Matching a required band gap within crystals of space group P-1

Which of 13 crystals of space group P-1 has a band gap of 3.57 eV, to within 0.20 eV? Each candidate is calculated in turn with r2SCAN in VASP. These calculations start from structures that had already been relaxed with PBEsol.

The table below gives the known mean atomic mass of every candidate.

```
candidate	mean atomic mass (u)
ZnH2SO5	19.94
Ca4Zr3HfTe12	107.18
Zn2CuAs2O8	36.32
Hf2SiGeO8	48.81
ReSb4	134.65
LaB2ClO4	32.50
CuH2SO5	19.74
BaSrCu2O4	52.00
Na2CaZrO4	30.16
TaVSe5	89.54
TaVO5	44.56
MgWH2O5	32.24
TaVS5	56.03
```

For crystals of space group P-1, previous results suggest that the band gap is mostly smaller when the mean atomic mass is higher, and the candidates are chosen with this in mind. The search starts with Na2CaZrO4, which gives 4.80 eV. This is too high, so a crystal with a higher mean atomic mass is tried next: Hf2SiGeO8, whose mean atomic mass is 48.81 u. It gives 3.46 eV. Hf2SiGeO8 meets the target with 3.46 eV, after two runs.